## Searching crystals of four elements for a target band gap

Which of 12 crystals of four elements has a band gap of 2.274 eV, within 0.200 eV? The band gap is calculated with LDA in GPAW for one candidate at a time. All structures had first been relaxed with PBEsol. Each candidate's mean atomic mass is known beforehand and appears in the table below.

| candidate | structure | mean atomic mass (u) |
|---|---|---|
| AlGaIn6As8 | Pm | 86.6 |
| CaMgAl4O8 | F-43m | 21.5 |
| TaNbCrN3 | Imm2 | 61.3 |
| ZnCd3HgTe5 | P1 | 124.1 |
| CuAg2AsSe4 | I-4 | 83.8 |
| ZrTi2SnO8 | Pmm2 | 36.1 |
| Al2Ga2Sb3P | Pm | 73.7 |
| Zn2BeHgTe4 | C2 | 106.3 |
| Zr2HfGeS8 | C222 | 57.5 |
| Mg2Zn3HgTe6 | P3m1 | 100.9 |
| MgZnAl4O8 | F-43m | 23.3 |
| MgZn2CdO4 | Amm2 | 41.4 |

Earlier results for crystals of four elements show that those with a higher mean atomic mass mostly have a smaller band gap, which guides the choice among these candidates. To begin with, ZnCd3HgTe5 is calculated and yields 0.281 eV. Next, because the value is too low, comes CuAg2AsSe4, whose mean atomic mass of 83.8 u is lower. Its result is 0.000 eV. Against expectation, CuAg2AsSe4 led away from the target, so factors besides the mean atomic mass matter. The search continues nonetheless. Next, because the value is too low, comes ZrTi2SnO8, whose mean atomic mass of 36.1 u is lower. Its result is 2.315 eV. The crystal thus meets the target within the tolerance, and the search ended.